Using r2SCAN+D3(BJ) in VASP, we searched for the biaxial strain in the (0001) plane that brings the density of W2Te2SeS (P3m1) to 9.25 g/cm³, with a tolerance of 0.04 g/cm³. The set of settings we were able to run comprises -3, -1.5, 0, +1.5 and +3 % and nothing else.

At 0 %, the first calculation returned 9.16 g/cm³.

Since stretching a crystal usually lowers its density, and the value found so far was too low, the search shifted to −3 %, where the result was 9.61 g/cm³.

The results at −3 % and 0 % lie on either side of the target, so we continued at −1.5 %, between them, obtaining 9.38 g/cm³.

The settings −1.5 % and 0 % are neighbours, and the target of 9.25 g/cm³ lies between their results, yet both miss it by more than the tolerance allows. The closest result came from 0 %, at 9.16 g/cm³, and a linear interpolation suggests the target would be reached at about −0.6 %.